The aim is to identify one of 10 sheets that contain selenium with an electron affinity of 3.5 eV, accurate to 0.1 eV, and revPBE calculations in GPAW 26.7.0 are carried out candidate by candidate.

As a starting point, the band gap of every candidate is available from earlier calculations, and these values are given in the following table.

```
candidate  band gap (eV)
Bi2Te2Se           0.886
WMoSe4             1.410
MoSe2              1.386
ZrSe2              0.581
WSe2               1.496
PtSe2              1.364
HfSe2              0.741
Sc2Te2Se           0.518
SnSe               1.116
ZnAl2Se4           1.055
```

Earlier results for sheets that contain selenium show that those with a larger band gap mostly have a smaller electron affinity, and this trend guided the choice of candidates.

The search starts with ZrSe2, for which the calculation gives 5.0 eV. As the result exceeds the target, the search turns to a crystal with a larger band gap, namely WSe2 (1.496 eV), and obtains 3.5 eV. This value matches the target of 3.5 eV within the tolerance, so this crystal is the one sought.